Among 11 crystals that contain indium, which one has a minimum direct gap close to 1.1 eV? We accept anything within 0.1 eV. Each run is an LDA calculation in CP2K 2026.2. Here is the volume per atom of each candidate. We know these from earlier calculations.

```json
[
  {"candidate": "VInN2Cl2", "structure": "Cm", "volume per atom (Å³)": 17.8},
  {"candidate": "NaInTe2", "structure": "I4/mcm", "volume per atom (Å³)": 29.5},
  {"candidate": "AlGaIn4Se3S3", "structure": "Cm", "volume per atom (Å³)": 23.0},
  {"candidate": "Ga5InN6", "structure": "P3m1", "volume per atom (Å³)": 11.9},
  {"candidate": "AlIn2As3", "structure": "I-4m2", "volume per atom (Å³)": 25.7},
  {"candidate": "GaInN2", "structure": "P3m1", "volume per atom (Å³)": 13.2},
  {"candidate": "InAlN2", "structure": "Pca2_1", "volume per atom (Å³)": 12.4},
  {"candidate": "ScInO3", "structure": "R32", "volume per atom (Å³)": 11.9},
  {"candidate": "In2SeS", "structure": "P2_1/m", "volume per atom (Å³)": 23.6},
  {"candidate": "YSc2InN4", "structure": "R-3m", "volume per atom (Å³)": 12.0},
  {"candidate": "Y2AlInN4", "structure": "P2/m", "volume per atom (Å³)": 12.1}
]
```

Earlier results for crystals that contain indium show a trend. Those with a larger volume per atom mostly have a smaller minimum direct gap. We use this to guide the choice.

1. We calculate AlIn2As3 first and get 0.3 eV.
2. Too low. We move to VInN2Cl2, whose volume per atom is smaller at 17.8 Å³. That gives 1.4 eV.
3. The result is too high, so the next volume per atom should be larger. AlGaIn4Se3S3 has 23.0 Å³. It gives 1.4 eV.
4. The value is above the target. Next comes a crystal with a larger volume per atom: In2SeS, at 23.6 Å³. Its result is 1.1 eV.

This meets 1.1 eV within the tolerance. So the search has found its crystal.